**Finding the pressure that gives N (C2/c) a chosen lattice parameter a**

We want to find the pressure at which N (C2/c) has a lattice parameter a of 5.32 Å, within 0.04 Å. To find it, we use calculations with r2SCAN+D3(BJ), carried out in VASP. Calculations are available only at the following settings: 0, 2, 4, 6 and 8 GPa.

The first run, at 0 GPa, gives 6.20 Å. The value so far is too high. Since pressure usually shortens the lattice parameters, the next setting should lie on the side this indicates, so we try 2 GPa. It gives 5.58 Å.

The change was in the right direction but not large enough. So we move further, to 4 GPa, which gives 5.43 Å. From a straight line through the two most recent results, the target lies at about 5.5 GPa. So the next run is at 6 GPa, the nearest available setting. It gives 5.31 Å. This meets the target. At 6 GPa the value is 5.31 Å, and the search took four runs.

The table below lists all of these runs in the order in which they were made.

| pressure (GPa) | a (Å) |
|---|---|
| 0 | 6.20 |
| 2 | 5.58 |
| 4 | 5.43 |
| 6 | 5.31 |